At which biaxial strain in the (001) plane does the density of YPd3Ge (P4mm) reach 8.68 g/cm³, within 0.01 g/cm³? We answer this with r2SCAN calculations in VASP 6.6.1. We can run calculations only at 0, +1, +2 and +3 %.

A first run at 0 % returns 8.75 g/cm³. The value so far is too high. Since stretching a crystal usually lowers its density, the search moves to +2 %, which gives 8.61 g/cm³. A linear estimate from the last two runs puts the target near +1.0 %. We run at +1 %, the closest available setting, and obtain 8.68 g/cm³. The result matches the target of 8.68 g/cm³ within the tolerance, and the search stops after three runs.

The table below lists all runs described above in the order in which they were made.

| strain (%) | density (g/cm³) |
|---|---|
| 0 | 8.75 |
| 2 | 8.61 |
| 1 | 8.68 |